# Screening crystals that contain yttrium for a specified volume per atom

Which of 12 crystals that contain yttrium has a volume per atom of 20.94 Å³, within 0.50 Å³? The volume per atom is calculated with LDA in Quantum ESPRESSO 7.5, one candidate at a time. The following table gives the known mean atomic mass of each candidate.

| candidate | structure | mean atomic mass (u) |
|---|---|---|
| LaYSe2 | P4/mmm | 96.44 |
| Y3PbS4 | Pm-3m | 75.27 |
| Y2Sc2InN5 | C2/m | 45.26 |
| YInAg2Te4 | I-4 | 116.23 |
| Y2Ni2SiTe | R3m | 75.15 |
| Y2AlGa2InN6 | P1 | 45.26 |
| YTaO4 | P2/c | 55.64 |
| Y3InN4 | Cmmm | 54.70 |
| YGe | Cmcm | 80.77 |
| Y2BrNF2 | P-6m2 | 51.62 |
| YTiO3 | Pnma | 36.95 |
| YPbS2 | P4/mmm | 90.06 |

Among crystals that contain yttrium, those with a higher mean atomic mass have mostly had a larger volume per atom in earlier results, and the search uses this.

The search starts with YTaO4, which gives 11.76 Å³.

The result lies below the target, so LaYSe2 is tried next, as its mean atomic mass is higher (96.44 u). It gives 24.72 Å³.

Drawing a straight line through the two most recent results points to a mean atomic mass of roughly 84.54 u. Among the candidates left, YGe lies closest, at 80.77 u, and its calculation returned 21.40 Å³.

The result is within the tolerance. This crystal is the one sought, found after three runs.